We look among 11 crystals of space group R3m for one with a band gap of 0.621 eV, within 0.070 eV. The candidates are calculated one after the other with r2SCAN+rVV10, using VASP. The calculations use structures that had previously been relaxed with PBEsol. The mean atomic mass of each candidate is known already. The values are these:

```
candidate,mean atomic mass (u)
Lu2GaPt8Sb,175.2
GeSnTeSe,99.5
InGaZnO4,44.8
ScZnGaO4,34.9
Ag2Sn2C3,69.9
BiFeO3,62.6
ZrSiC2,35.8
CdRuAs2,90.8
Hg2TeSe,151.9
Cd3HgTe4,131.0
SiGe,50.4
```

Among crystals of space group R3m, a higher mean atomic mass has mostly gone together with a smaller band gap in earlier results, and this is used to choose among the candidates. The first candidate is Ag2Sn2C3, whose band gap comes out as 0.000 eV. Since the value falls short of the target, the next candidate should have a lower mean atomic mass. This is ZrSiC2, at 35.8 u, which yields 1.240 eV. Assuming a straight line through the last two results gives an estimated mean atomic mass of 52.8 u. Of the candidates still open, SiGe, with 50.4 u, is closest. It gives 0.668 eV. This crystal is therefore the one we were looking for, and no further candidates need checking.